## Search among films that contain platinum for a chosen density of states near the Fermi level

The question here is which of 10 films that contain platinum has a density of states near the Fermi level of 1.892 states/eV per atom, within 0.040 states/eV per atom. The density of states near the Fermi level was calculated with PBEsol in GPAW, for one candidate at a time. The table below gives the mean nearest-neighbour distance for each candidate, as obtained in earlier calculations.

| candidate | crystal structure | film | mean nearest-neighbour distance (Å) |
|---|---|---|---|
| AlPt(110) | – | 13 Å, Al at the surface | 2.6043 |
| ZnAl2Ga2Pt(010) | R3m | 6.3 Å | 2.5338 |
| LiSc2Pt(110) | Heusler | 4.6 Å | 2.6814 |
| PtRh(110) | P4/mmm | 9.6 Å | 2.6831 |
| Al4CuPt(11-20) | R-3m | 8.2 Å | 2.4719 |
| Al2CuPt(100) | P2_1 | 4.7 Å | 2.4604 |
| Pt2SiGe(001) | – | 7 Å, Ge at the surface | 2.3964 |
| BaPtGe(001) | P2_13 | 13.5 Å | 2.6508 |
| Al2CoPt(010) | Pmc2_1 | 5.2 Å | 2.4079 |
| Sc2ZnPt(110) | Heusler | 4.6 Å | 2.6414 |

Among films that contain platinum, a larger mean nearest-neighbour distance mostly goes with a higher density of states near the Fermi level, according to earlier results. This guides which candidate to try next. We started with ZnAl2Ga2Pt(010), which gives 0.467 states/eV per atom. Too low a value calls for a larger mean nearest-neighbour distance. The next candidate is PtRh(110), at 2.6831 Å, and it gives 1.865 states/eV per atom. That matches the target of 1.892 states/eV per atom, so this is the crystal sought, found after two runs.